At which biaxial strain in the (0001) plane does the density of Cd2TeSe (R3m) come to 5.799 g/cm³, within 0.010 g/cm³? This is answered with revPBE+D3(BJ) in CP2K 2026.2. The calculations cover only the settings -2, -1, 0, +1 and +2 %.

A first run is made at 0 %. The result is 5.741 g/cm³. The result so far is too low. Since stretching a crystal usually lowers its density, the next setting is -1 %. It gives 5.800 g/cm³. With this, the target is reached. Two runs were needed in total.